This section looks for an ionisation energy of 4.562 eV, within 0.040 eV, among 12 films with (11-20) faces. We compute the ionisation energy of each candidate separately, with PBEsol in VASP 6.6.1.

Earlier calculations give the band gap of each candidate. The table lists these values.

```
candidate          crystal structure                    film  band gap (eV)
CaPbS2(11-20)                   R-3m                   4.1 Å           2.64
ZnSnTeSe(11-20)                  R3m                   6.1 Å           0.21
Al5As4P(11-20)                   R3m                   8.0 Å           1.08
AlGaInP3(11-20)                 P3m1                   4.0 Å           1.90
Ge4SnTe2S3(11-20)                R3m                   8.1 Å           0.75
HgPbS2(11-20)                    R3m                   4.1 Å           1.80
ZnCdAsI(11-20)                   R3m                   6.6 Å           1.59
Cd2AsCl(11-20)                  P3m1                   8.9 Å           0.70
HfTeO(11-20)                    P3m1                   8.8 Å           1.08
LiBr(11-20)                        –  8 Å, Br at the surface           5.04
Ga2AsP(11-20)                    R3m                   3.9 Å           1.63
Ca2Y2As2C(11-20)               P-6m2                   4.2 Å           0.16
```

The choice follows a trend seen in earlier results for films with (11-20) faces. Those with a larger band gap mostly have a higher ionisation energy.

First comes Al5As4P(11-20). Its result is 5.462 eV. The value exceeds the target. A smaller band gap is called for. Ca2Y2As2C(11-20) has 0.16 eV and gives 2.980 eV. The last two results suggest, on a straight line, a band gap of about 0.75 eV. So Ge4SnTe2S3(11-20) comes next, with 0.75 eV. It gives 4.816 eV. From the last two results, a linear estimate gives a band gap of about 0.67 eV. Among the remaining crystals, Cd2AsCl(11-20) is nearest, at 0.70 eV. The calculation gives 5.190 eV. Cd2AsCl(11-20) does not follow the rule of thumb. Its result is further from the target. Other factors besides the band gap must matter. We go on. Since the result is too high, ZnSnTeSe(11-20) comes next. Its band gap of 0.21 eV is smaller. The calculation gives 4.558 eV. This meets the target of 4.562 eV, so the search ends here.